Here we search among crystals. There are 8 films that contain barium to choose from. We want an ionisation energy of 7.150 eV (within 0.100 eV). Each calculation uses CP2K with optB88-vdW and covers one candidate. The structures used here were not relaxed with the same method. They had been relaxed with PBEsol first. The table below lists the band gap for each candidate. These values come from earlier calculations.

```
candidate      crystal structure                    film  band gap (eV)
Ba2ICl3(001)                   –   9 Å, I at the surface          4.255
BaZn2P2(101)              I4/mmm                   7.6 Å          0.698
Ba2Cl3F(001)                   –   9 Å, F at the surface          4.700
BaSrS2(110)                    –  8 Å, Ba at the surface          1.913
BaCl2(001)                     –  9 Å, Cl at the surface          5.162
BaCaF4(11-20)               R-3m                   6.2 Å          5.323
Ba2BrCl3(001)                  –  9 Å, Br at the surface          4.946
BaH2(010)                   Pnma                   8.2 Å          2.598
```

We can use a trend seen in films that contain barium. Those with a larger band gap mostly have a higher ionisation energy.

The first candidate is Ba2ICl3(001). Its ionisation energy comes out at 6.618 eV.

Since the value is too low, a crystal with a larger band gap is chosen next. This is Ba2BrCl3(001), with 4.946 eV, and it gives 7.036 eV.

Fit a straight line to the last two points. The target falls at a band gap of roughly 5.134 eV. We pick BaCl2(001) (5.162 eV), the nearest one left. We get 7.101 eV.

This crystal is the one we were looking for.